Which share of Sb replaced by P gives BSb (zinc blende) a mean nearest-neighbour distance of 2.0777 Å, within 0.0100 Å? We find out by calculation with PET-OMAD-S+D3(BJ) in UPET. Only the settings 0, 25, 50, 75 and 100 % are open to us.

The search starts at 100 %, which gives 1.9423 Å. The first run used an extreme setting. Its value is too low. Only settings on one side remain. The next run uses 75 %. It gives 1.9970 Å. The last step went the right way but not far enough. So the next run is at 50 %, further on. It gives 2.0423 Å. Fitting a straight line to the last two runs gives about 30 %. So the next run is at 25 %. It gives 2.0801 Å. The result is close enough to 2.0777 Å. The search is complete after four runs.